To find the biaxial strain in the (001) plane at which the density of Ga2Cu (P4/mmm) comes to 7.346 g/cm³ (within 0.010 g/cm³), I ran r2SCAN calculations in GPAW. Settings other than -2.25, -1.5, -0.75 and 0 % could not be run, so only those values are covered.

Starting at −2.25 %, the result is 7.579 g/cm³.

Given that stretching a crystal usually lowers its density and that the result is too high, −1.5 % is next. That run returned 7.504 g/cm³.

A straight line through the last two runs reaches the target at about +0.08 %. The nearest available setting is 0 %, which gives 7.346 g/cm³.

That is within tolerance of the target, so the search stops here.

Here are all the runs described above, in the order I made them:

```
strain (%)  density (g/cm³)
−2.25                 7.579
−1.5                  7.504
0                     7.346
```